Which of 10 crystals of space group Pmmm has a net spin moment per atom of 0.99 μB, within 0.06 μB, is determined with PBEsol in SIESTA, the net spin moment per atom being calculated for one candidate at a time. Relaxation of the structures had been carried out beforehand with PBE.

For each candidate, the density of states near the Fermi level from earlier calculations is shown in the table.

| candidate | DOS within 0.2 eV of the Fermi level (states/eV per atom) |
|---|---|
| MnFePdPt | 1.01 |
| CoNiPt2 | 1.18 |
| CoNiPdRu | 1.38 |
| Co2PdPt | 1.28 |
| MnFeNi5Pt | 0.71 |
| Fe2CoCu | 0.92 |
| MnFeCoPt | 0.78 |
| FeNiPt2 | 1.06 |
| NiPdPt2 | 1.64 |
| CoNi2Cu3 | 0.81 |

Earlier results for crystals of space group Pmmm indicate that a higher density of states near the Fermi level mostly comes with a smaller net spin moment per atom, and the candidates are chosen with this in mind. A net spin moment per atom of 1.14 μB is obtained for the first candidate, Co2PdPt. Too high a value is obtained, so the search moves to a higher density of states near the Fermi level. For CoNiPdRu, with 1.38 states/eV per atom, the result is 1.03 μB. The crystal sought is thus found after two runs.